At which strain along [1-100] under uniaxial stress does the uniaxial stress of Co4Si3Ge (R3) reach -3.1 GPa, within 0.4 GPa? Calculations with GFN1-xTB in tblite 0.8.0 answer this. Only the settings -2, -1, +1 and +2 % are available for a run, and the search stays within them.

The first run, at +2 %, gives 3.6 GPa. At this point the value is too high. The next run uses -1 %, because more stretching needs more tensile stress, and it gives -2.0 GPa.

Drawing a straight line through the last two results, we expect the target at about -1.6 %. The closest setting we can use is -2 %, which yields -4.1 GPa. Between -2 % and -1 %, which sit next to each other among the settings, the result crosses -3.1 GPa. Neither value lies within the tolerance, so the search ends without a match. -2 % gives the nearest result, -4.1 GPa. Interpolating linearly, the target falls at about -1.5 %.

The following table collects all the runs from this section in the order of calculation.

```
strain (%),uniaxial stress (GPa)
2,3.6
-1,-2.0
-2,-4.1
```